## Among crystals that contain lanthanum, a crystal with the right band gap

The task is to pick out, among 10 crystals that contain lanthanum, one with a band gap of 3.6 eV, within 0.1 eV. Each candidate is calculated in turn with LDA in GPAW.

What earlier calculations tell us about the mean nearest-neighbour distance of the candidates is summarised in this table.

| candidate | mean nearest-neighbour distance (Å) |
|---|---|
| SrLaGe4 (P6/mmm) | 2.78 |
| LaRu2Si2 (I4/mmm) | 2.53 |
| NaLaSn2O6 (Fm-3m) | 2.15 |
| RbLaSe2 (R-3m) | 3.08 |
| LaCo3B (Pm-3m) | 2.14 |
| SrLaTiAlO6 (F-43m) | 2.04 |
| KLaZr2O6 (P4/mmm) | 2.19 |
| NaLaZr2O6 (Fm-3m) | 2.20 |
| LaAl2 (cubic Laves) | 2.99 |
| LaYNb2O8 (C2) | 1.94 |

Past results for crystals that contain lanthanum suggest that a larger mean nearest-neighbour distance mostly comes with a smaller band gap. The search leans on that tendency when picking candidates. The first candidate is SrLaTiAlO6, and its band gap comes out at 2.9 eV. Since the value is below the target, the search moves to a crystal with a smaller mean nearest-neighbour distance, namely LaYNb2O8 (1.94 Å), which gives 3.7 eV. With that, the target of 3.6 eV is met within the tolerance, and the search has found its crystal after two runs.